Among 9 crystals with the wurtzite structure, one with a band gap of 2.578 eV within 0.100 eV is sought. GLLB-SC calculations in GPAW treat one candidate at a time. Structures used here come from an earlier relaxation with PBEsol. For every candidate the mean atomic mass is available beforehand:

| candidate | mean atomic mass (u) |
|---|---|
| AgI | 117 |
| MgSe | 52 |
| CdS | 72 |
| GaP | 50 |
| MgTe | 76 |
| CdSe | 96 |
| SiC | 20 |
| AlP | 29 |
| CdTe | 120 |

Earlier results for crystals with the wurtzite structure show that those with a higher mean atomic mass mostly have a smaller band gap. This trend guides the choice of candidates, and it applies only to crystals with the wurtzite structure.

A first calculation for MgSe yields 4.996 eV. Too high: the search moves to a higher mean atomic mass, choosing CdTe (120 u). The result is 1.502 eV. A linear estimate through the last two points gives a mean atomic mass of about 99 u, so CdSe, at 96 u, is next. It yields 1.520 eV. The next candidate, CdS, has a lower mean atomic mass of 72 u and gives 2.487 eV. This matches the target of 2.578 eV within the tolerance, so the crystal is the one looked for.